The volume per atom of BaPb2 (Pnma) as a function of share of Ba replaced by Ca, with a search for a target value

The question is which share of Ba replaced by Ca brings the volume per atom of BaPb2 (Pnma) to 34.207 Å³ within 0.400 Å³. I calculate this with HSE06 in the unnamed plane-wave code. Only the settings 0, 12.5, 50, 87.5 and 100 % can be calculated here.

I start at 12.5 %, which gives 37.761 Å³. As the value is too high and one run leaves the direction open, my second run is at 50 %, with 33.984 Å³. It meets the target of 34.207 Å³ within the tolerance, so I made no further runs. By interpolation between the runs, the value would be exactly 34.207 Å³ at about 47.8 %.